**Finding a crystal with the required bulk modulus among crystals of two elements**

Problem: which of the 12 crystals of two elements has a bulk modulus of 117.7 GPa, to within 6.0 GPa? The bulk modulus is calculated with MEAM in LAMMPS, one candidate at a time. The following table lists the volume per atom for each candidate, taken from earlier calculations.

```
candidate,structure,volume per atom (Å³)
Al3Co,Cu3Au type,13.8
Ni5Pd,C2/m,11.7
LiMg2,P-62m,22.0
FeCo8,I4/mmm,11.2
MgAl,WC type,19.9
Co2Ni,CdI2 type,11.0
Mn3Fe5,Im-3m,11.9
NiPd,C2/m,13.1
Ni2Pd,P-3m1,12.5
CoCu3,C2/c,11.8
Ni5Pd,P2/m,11.7
Ni3Pd,Pmmm,12.1
```

Earlier results suggest that, for crystals of two elements, a larger volume per atom usually comes with a lower bulk modulus, so we choose accordingly.

First, Ni5Pd (P2/m): 187.3 GPa.

Too high, so Al3Co is tried next, with its larger volume per atom of 13.8 Å³. Result: 117.3 GPa.

That is close enough to the target, so this crystal is the answer.